### Volume per atom of Mn3NiN (Pm-3m) as a function of strain along [001] under uniaxial stress

The strain along [001] under uniaxial stress is varied until the calculated volume per atom of Mn3NiN (Pm-3m) comes within 0.010 Å³ of 10.413 Å³. All runs use PBEsol in VASP 6.6.1. No settings other than -1.5, -0.75, 0, +0.75 and +1.5 % are accessible to calculation.

The initial run is made at 0 % and gives 10.360 Å³. At this stage the result was too low. It is known that stretching a crystal usually gives it more volume. Accordingly, the search moved to +0.75 %, where the calculated value was 10.407 Å³. As this is within the tolerance of the target value, no further runs were made. The search required two runs.